### Finding the strain along [0001] under uniaxial stress that gives NiSb (NiAs type) a target Fermi velocity

At which strain along [0001] under uniaxial stress does the Fermi velocity of NiSb (NiAs type) reach 5.80 ×10⁵ m/s, within 0.02 ×10⁵ m/s? Calculations with PBEsol in FLEUR answer this. The geometry of each crystal was taken from a previous relaxation with r2SCAN. The available settings are -2, -1, 0, +1 and +2 %, and no other values can be run.

A first run is made at 0 %, and it gives 6.04 ×10⁵ m/s.

This is too high, and a single run does not show which way to go, so a second run is made at -2 %. It gives 5.80 ×10⁵ m/s.

Since this value lies within the tolerance, no further run is needed.